The aim is to find, among 12 crystals of four elements, one with a density of 8.568 g/cm³, give or take 0.200 g/cm³. Candidates are calculated one by one with PBE in Quantum ESPRESSO 7.5. Each candidate's mean atomic mass is already available. Here they are.

| candidate | mean atomic mass (u) |
|---|---|
| Al4CoRhIr2 (P4/mmm) | 82 |
| Sc2Ga3InN6 (P3m1) | 41 |
| Ti3TaSi3Ge (Pm) | 60 |
| HfSiN2O (Cm) | 50 |
| Hf2Ti3W3Si8 (Pmm2) | 80 |
| Al2Ga2AsP3 (Pmm2) | 45 |
| KNa2Nb3S9 (P3m1) | 43 |
| Cs2TaNbO6 (P4/mmm) | 64 |
| HfCd2PbO6 (I4/m) | 71 |
| SrCaPt3O8 (R3m) | 65 |
| ZnCd3Se2S2 (Fmm2) | 78 |
| BaHfCCl (R3m) | 91 |

In earlier results for crystals of four elements, a higher density mostly came with a higher mean atomic mass, so the mean atomic mass serves as a guide.

1. The first candidate is Al4CoRhIr2, with a density of 10.275 g/cm³.
2. That is too high, so a crystal with a lower mean atomic mass is next: HfCd2PbO6, whose mean atomic mass is 71 u. It gives 8.590 g/cm³.

This crystal meets the target, so the search is done.